The aim here is to find the biaxial strain in the (111) plane at which NbCr2 (cubic Laves) has a density of 8.15 g/cm³, give or take 0.02 g/cm³. Each run uses PBEsol in SIESTA. The available settings are limited to -2, -1, 0, +1 and +2 %.

The first run, at +1 %, gives 7.98 g/cm³. The current value is too low. It is known that stretching a crystal usually lowers its density, so 0 % is the sensible next setting. It gives 8.05 g/cm³. A straight line through the last two runs reaches the target at about -1.4 %. The nearest available setting is -1 %, which gives 8.12 g/cm³. Right direction, but still short of the target. The next run is further along, at -2 %, and gives 8.20 g/cm³. This one has no exact answer. -2 % and -1 % sit next to each other and their results enclose 8.15 g/cm³, but both are outside the tolerance. -1 % gives the closest value, 8.12 g/cm³. Drawing a straight line between the two results, the target would be reached at around -1.4 %.

All of the runs above appear in the following table, in order of execution.

| strain (%) | density (g/cm³) |
|---|---|
| 1 | 7.98 |
| 0 | 8.05 |
| -1 | 8.12 |
| -2 | 8.20 |